A target ionisation energy sought within films with (110) faces

The question addressed here is which of 10 films with (110) faces reaches an ionisation energy of 5.121 eV, with a tolerance of 0.070 eV. It is answered by calculating the ionisation energy with PBE in VASP 6.6.1, candidate by candidate.

Earlier calculations provide the mean nearest-neighbour distance for every candidate, as given in the following table.

```
candidate     crystal structure    film  mean nearest-neighbour distance (Å)
Na2HgO2(110)             I4/mmm   7.4 Å                               2.1437
Si2N2O(110)              Cmc2_1  14.2 Å                               1.6666
LiBO2(110)                I-42d   7.4 Å                               1.5540
AlAs(110)           zinc blende   4.1 Å                               2.4137
BiVO4(110)             I4_1/amd  10.5 Å                               1.8206
HgTe(110)           zinc blende   9.4 Å                               2.8050
AlBAs2(110)                C2/m   3.5 Å                               2.0152
VCrO4(110)               I4_1md   9.1 Å                               1.8020
CdSiAs2(110)              I-42d   6.3 Å                               2.4238
MgO(110)            zinc blende   6.5 Å                               1.9232
```

The search is guided by earlier results for films with (110) faces: in these, a larger mean nearest-neighbour distance is mostly accompanied by a lower ionisation energy.

The first candidate is Si2N2O(110), whose ionisation energy comes out as 6.691 eV.

Too high, so AlAs(110) is tried next, with a larger mean nearest-neighbour distance of 2.4137 Å. Its result is 5.633 eV.

A linear estimate from the two most recent results places the target near a mean nearest-neighbour distance of 2.7752 Å. The closest remaining candidate is HgTe(110) (2.8050 Å), which yields 4.995 eV.

With the value too low, CdSiAs2(110) is chosen next for its smaller mean nearest-neighbour distance of 2.4238 Å. The calculation returns 5.082 eV.

This crystal therefore meets the target of 5.121 eV within the tolerance and is the one sought.